Finding a crystal with a target formation energy among crystals of space group F222

This search asks which of 9 crystals of space group F222 reaches a formation energy of -0.55 eV/atom, with a tolerance of 0.01 eV/atom. The calculations use LDA in SIESTA and treat the candidates one by one.

Before calculating anything, we collect the known mean atomic mass of every candidate in a table.

```
candidate,mean atomic mass (u)
ScTaGa2As2,86
TiWSi4,57
ScTaAl2As2,72
ScTaIn2As2,101
ScVAl2Sb2,66
VWSi4,58
TiTaSi4,57
HfWSi4,79
HfVAl2Sb2,88
```

To choose among the candidates, we rely on earlier results for crystals of space group F222. In those, a higher mean atomic mass has mostly been accompanied by a higher formation energy.

The first candidate is ScTaIn2As2, and the calculation gives a formation energy of -0.25 eV/atom. Since the result is too high, the next candidate should have a lower mean atomic mass. ScTaAl2As2, at 72 u, gives -0.46 eV/atom. Estimate by straight line: mean atomic mass ≈ 60 u. Next VWSi4 (58 u): -0.46 eV/atom. The result is too high. Following our rule, we turn to TiWSi4, which has a lower mean atomic mass of 57 u, and obtain -0.55 eV/atom. That is close enough to -0.55 eV/atom, which makes this crystal the one we wanted. We needed four runs to find it.